# Biaxial strain in the (111) plane needed for RbF (rock salt) to reach a target minimum direct gap

For RbF (rock salt), the biaxial strain in the (111) plane was sought at which the minimum direct gap equalled 5.61 eV to within 0.01 eV. All runs used PBEsol in VASP. The calculations could be set up at 0, +0.8, +1.6 and +2.4 % and at no other settings.

The first run, at 0 %, gave 5.73 eV. The initial setting was at one end of the range, and the result was too high. All remaining candidates lay on one side of it. The next run used +1.6 % and gave 5.65 eV. A linear estimate from the last two results put the target at about +2.40 %. The run was made at +2.4 %, the closest setting, and gave 5.61 eV. The result met the target of 5.61 eV within the tolerance, so no further runs were made.